Adjustment of biaxial strain in the (001) plane to obtain a given mean nearest-neighbour distance in HfCo2 (cubic Laves)

The search described here concerns the biaxial strain in the (001) plane at which the mean nearest-neighbour distance of HfCo2 (cubic Laves) attains 2.5617 Å, allowing a deviation of 0.0020 Å. It relies on calculations with MACE-MPA-0, run in MACE. Calculations can be performed only at the following settings: -1.5, -1, -0.5 and 0 %.

At 0 %, the first run produces a value of 2.5729 Å. It is known that stretching a crystal usually moves its atoms apart. As the value at this stage is too high, the search proceeds to −1 %, which gives 2.5491 Å. Drawing a straight line through the two most recent runs gives an estimate of about −0.47 %. Of the available settings, −0.5 % lies nearest, and the run there gives 2.5610 Å. The value falls within the accepted tolerance, which brings the search to an end after three runs.